Among 14 crystals that contain germanium, I looked for one with a maximum atomic spin moment of 1.7 μB, within 0.2 μB, calculating the maximum atomic spin moment with PBE+U in VASP 6.6.1 for one candidate at a time.

The table below lists the volume per atom of each candidate, as known from earlier calculations.

```
candidate      structure  volume per atom (Å³)
La2Cr2GeO9          C2/m                 12.73
Li4Eu7Hg4Ge10       Cmmm                 23.68
Gd2Co2IrGe5         Ima2                 17.34
Cr4GeO8             C2/m                 11.70
MgCoGe2O6           C2/c                 11.35
Eu2IrRuGe2        Pmc2_1                 20.41
Gd3Os2Ge3           Cmcm                 20.86
CsFeGe3O8             C2                 18.01
LiNiGe3O8             Pc                 13.86
MgNiGeO4            Imma                 10.63
Na2MnGeO4             Pc                 14.51
Eu3SiGe             Cmmm                 30.19
EuRe4Ge2            Pnnm                 17.89
Cr2FeGe2O8        P2_1/c                 11.68
```

Earlier results for crystals that contain germanium show that those with a larger volume per atom mostly have a larger maximum atomic spin moment. I used this to guide the choice of candidates.

1. The first calculation, for Gd2Co2IrGe5, gave 6.9 μB.
2. As the value was too high, I moved to MgCoGe2O6, whose volume per atom of 11.35 Å³ is smaller. It gave 2.7 μB.
3. Since this exceeds the target, I turned to a crystal with a smaller volume per atom, namely MgNiGeO4 (10.63 Å³), and obtained 1.8 μB.

The search can stop here, as this crystal matches the target value, 1.7 μB.